The strain along [111] under uniaxial stress that brings MgInAg2 (Heusler) to a chosen mean nearest-neighbour distance

The goal is to find the strain along [111] under uniaxial stress at which the mean nearest-neighbour distance of MgInAg2 (Heusler) comes to 2.881 Å, give or take 0.007 Å. The tool for this is PBE, run in Quantum ESPRESSO. The calculations could be run only at -4.5, -3, -1.5 and 0 %.

The search begins at 0 %, which gives 2.930 Å.
The value stands too high at this point. Because stretching a crystal usually moves its atoms apart, the right move is clear. The search goes to -3 %. There it finds 2.837 Å.
A straight line through the last two runs reaches the target at about -1.6 %. The nearest available setting is -1.5 %, which gives 2.883 Å.
It lies within the tolerance of the target. No further run is needed.